Target: a lattice parameter a of 3.886 Å for RuBiO3 (P4mm), within 0.010 Å. Parameter: pressure. Method: LDA in SIESTA. Calculations are available only at the following settings: 0, 5, 10 and 20 GPa.

At 10 GPa, the calculated value is 3.920 Å.

Pressure usually shortens the lattice parameters, and the value so far is too high. The next run accordingly uses 20 GPa and yields 3.860 Å. The search ends without a match. Between the adjacent settings 10 GPa and 20 GPa the result crosses the target of 3.886 Å, yet both results lie outside the tolerance. Best result: 3.860 Å, at 20 GPa. Estimated setting for 3.886 Å by linear interpolation: about 15.7 GPa.